We look for an ionisation energy of 5.235 eV, within 0.060 eV, among 10 films with (110) faces. Each candidate gets its own r2SCAN calculation in VASP 6.6.1. The table lists the band gap of each candidate from earlier calculations.

\begin{tabular}{lrrr}
\hline
candidate & crystal structure & film & band gap (eV) \\
\hline
MgZnSe2(110) & I-42d & 6.2 Å & 2.9 \\
ZnSiP2(110) & I-42d & 9.5 Å & 1.2 \\
TiCoBi(110) & half-Heusler & 4.2 Å & 0.2 \\
Rb2NaCoF6(110) & Fm-3m & 6.1 Å & 1.0 \\
GaSb(110) & zinc blende & 8.6 Å & 0.7 \\
Cs2IBr(110) & P4/mmm & 15.5 Å & 4.4 \\
Hg3TeSe2(110) & – & 7 Å, Se at the surface & 0.7 \\
SiGeO4(110) & I4\_1md & 8.6 Å & 3.8 \\
CdGeAs2(110) & I-42d & 12.6 Å & 0.8 \\
HfO2(110) & I4\_1/amd & 4.2 Å & 3.4 \\
\hline
\end{tabular}

Earlier work on films with (110) faces links band gap to ionisation energy. A larger band gap mostly comes with a higher ionisation energy. The choice of candidates follows this.

The first candidate is MgZnSe2(110). Its ionisation energy comes out at 6.129 eV. This is too high. The next candidate should have a smaller band gap. Rb2NaCoF6(110), at 1.0 eV, gives 6.268 eV. Contrary to the rule of thumb, Rb2NaCoF6(110) moved the result away from the target. The band gap does not account for everything. More candidates follow. Since the result is too high, the next choice is TiCoBi(110), with a smaller band gap of 0.2 eV. The calculation gives 4.198 eV. Since the result is too low, the next choice is CdGeAs2(110), with a larger band gap of 0.8 eV. The calculation gives 5.228 eV. This is within the tolerance. The search is complete.